Which biaxial strain in the (0001) plane brings LiAlS2 (P3m1) to the wanted in-plane stress?

This report tracks a search: we vary the biaxial strain in the (0001) plane for LiAlS2 (P3m1) until its in-plane stress reaches 1.524 GPa within 0.300 GPa, calculating with WC in SIESTA. We restrict the search to -3, -1.5, +1.5 and +3 %, since the setup allows runs at these settings only.

Our first run uses −3 % and returns −3.455 GPa. The current value is too low, and more stretching needs more tensile stress. The next run therefore uses −1.5 % and returns −1.642 GPa.

By a linear estimate, the target lies at about +1.1 %. The run at +1.5 %, the nearest available setting, gives 1.507 GPa. This is within the tolerance, so the search ends.